**Matching a target maximum atomic spin moment within a set of films with (10-10) faces**

The search covers 10 films with (10-10) faces. Target: a maximum atomic spin moment of 3.710 μB, within 0.100 μB. Each run is one PBEsol calculation in VASP for one candidate. The table lists the mean nearest-neighbour distance for each candidate. These values come from earlier calculations.

\begin{tabular}{lrrr}
\hline
candidate & crystal structure & film & mean nearest-neighbour distance (Å) \\
\hline
FeNi(10-10) & R-3m & 5.0 Å & 2.4148 \\
Ta3V2N5(10-10) & – & 8 Å, V at the surface & 2.0287 \\
MnCoS2(10-10) & P-3m1 & 8.5 Å & 2.2278 \\
CoCu(10-10) & P-3m1 & 8.6 Å & 2.4146 \\
CoRh(10-10) & R-3m & 6.0 Å & 2.4622 \\
FePd(10-10) & NiAs type & 7.0 Å & 2.5394 \\
MnPdGe(10-10) & P-62m & 4.1 Å & 2.5472 \\
MnCrTe2(10-10) & P-3m1 & 3.5 Å & 2.7445 \\
CoNi2O3(10-10) & P-3m1 & 5.0 Å & 1.8175 \\
Mg4CuO5(10-10) & – & 14 Å, Cu at the surface & 1.9254 \\
\hline
\end{tabular}

We use a trend from earlier results. In films with (10-10) faces, the maximum atomic spin moment is mostly larger when the mean nearest-neighbour distance is larger. The search begins with MnCoS2(10-10), which gives 2.596 μB. Below the target. Next candidate: FePd(10-10), with a larger mean nearest-neighbour distance of 2.5394 Å. Result: 2.960 μB. Too low. We move to a larger mean nearest-neighbour distance and pick MnCrTe2(10-10), whose mean nearest-neighbour distance is 2.7445 Å. This gives 3.734 μB. The result is within the tolerance of the target. We have found the crystal.